## Step by step: reaching a chosen density in C (P6_3/mmc) by changing the biaxial strain in the (0001) plane

Using r2SCAN+rVV10 in VASP, we calculate the density of C (P6_3/mmc) at several settings of the biaxial strain in the (0001) plane, looking for the one that gives 2.245 g/cm³ within 0.007 g/cm³. Runs are available at 0, +1, +2 and +3 % and at no other settings.

A first calculation at 0 % yields 2.297 g/cm³. A value that is too high can be corrected with some basic physics: stretching a crystal usually lowers its density. So we move to +2 %. This gives 2.197 g/cm³. A linear estimate from the last two runs points to about +1.0 %. The nearest setting available is +1 %, and there the result is 2.246 g/cm³. This is within the tolerance of the target, so the search ends here after three runs.